We want to find the strain along [1-100] under uniaxial stress at which CsScMo2O8 (P-3m1) has a transverse strain of 0.36 %, to within 0.04 %. The calculations use CHGNet 0.3.0 in the chgnet package. Only the settings -1, -0.5, +0.5 and +1 % can actually be computed here.

Our first calculation is at +0.5 %, and it gives −0.19 %. The current value is too low. From physics, a crystal that is stretched in one direction usually shrinks across it, so the search moves on to −0.5 %. The result is 0.16 %. A linear estimate from the last two points puts the target near −1.07 %, so we run at −1 %, the closest setting, and get 0.35 %. This is within the tolerance, and no further runs are needed.